**Adjusting pressure to reach a chosen minimum direct gap in ZnGa4HgS8 (C2)**

Goal: a minimum direct gap of 2.21 eV (tolerance 0.02 eV) for ZnGa4HgS8 (C2), by adjusting the pressure. Method: r2SCAN in GPAW. All structures used here had first been relaxed with PBE. My runs are restricted to a fixed set of settings, namely 0, 1.5, 3 and 6 GPa.

Starting point: 0 GPa, result 2.06 eV. Because the first result was too low at the extreme setting, only one side of the range is left to search. I took 3 GPa next and obtained 2.24 eV.

Since 0 GPa and 3 GPa bracket the target, I tried 1.5 GPa, between them, and got 2.16 eV. I found no setting that gives 2.21 eV within the tolerance. The settings 1.5 GPa and 3 GPa are adjacent, and their results lie on either side of the target without reaching it. Of the two, 3 GPa comes closest with 2.24 eV. Interpolating linearly, the target would be reached at about 2.4 GPa.